## SiGeO4 (I-4): volume per atom controlled by share of O replaced by S

Target: a volume per atom of 17.27 Å³ ± 0.40 Å³ for SiGeO4 (I-4). Setting varied: share of O replaced by S. Method: PBEsol, run in Quantum ESPRESSO 7.5. Only the settings 0, 25, 50, 75 and 100 % are available for runs.

A first run at 75 % yields 20.98 Å³. Since the value is too high and the direction is not yet known, the next run is at 25 %. It gives 17.14 Å³.

The target 17.27 Å³ is met within the tolerance, and the search ends. Interpolation between the runs puts exactly 17.27 Å³ at about 26.7 %.